This section asks which of 14 crystals of two elements reaches a volume per atom of 32.2 Å³, to within 1.0 Å³. Candidates are calculated one by one with RPBE+D4 in the unnamed code. The table below gives the known mean atomic mass for every candidate.

\begin{tabular}{lrr}
\hline
candidate & structure & mean atomic mass (u) \\
\hline
BN & zinc blende & 12.4 \\
CsI & rock salt & 129.9 \\
SiC & zinc blende & 20.0 \\
TiSi2 & Fddd & 34.7 \\
FeO & rock salt & 35.9 \\
CdSe & zinc blende & 95.7 \\
BaS & rock salt & 84.7 \\
MnSe & rock salt & 67.0 \\
PbTe & CsCl type & 167.4 \\
WC & WC type & 97.9 \\
CoO & R-3m & 37.5 \\
AlN & rock salt & 20.5 \\
TaAs & I4\_1md & 127.9 \\
AlNi3 & Cu3Au type & 50.8 \\
\hline
\end{tabular}

Among crystals of two elements, a higher mean atomic mass mostly goes with a larger volume per atom, as earlier results show. The search uses this to choose the next candidate.

The first candidate is AlNi3. Its volume per atom comes out as 10.9 Å³.

Since the result is too low, TaAs is chosen next for its higher mean atomic mass of 127.9 u. It yields 17.1 Å³.

Being below the target, this calls for a candidate with a higher mean atomic mass. PbTe, at 167.4 u, gives 32.5 Å³.

The result meets the target of 32.2 Å³ within the tolerance. This crystal is the one sought, and the search ends after three runs.